The aim is to find the biaxial strain in the (0001) plane at which Bi3Sb (R3m) has a density of 9.30 g/cm³ to within 0.01 g/cm³. Each run is a PET-OMAD-S calculation in UPET. Calculations are available only at 0, +0.5, +1 and +1.5 %.

The first run, at +1.5 %, gives 9.23 g/cm³. The search moves to +0.5 %, because the value is too low and stretching a crystal usually lowers its density. The result there is 9.30 g/cm³. That matches the target of 9.30 g/cm³ within the tolerance, and the search stops here.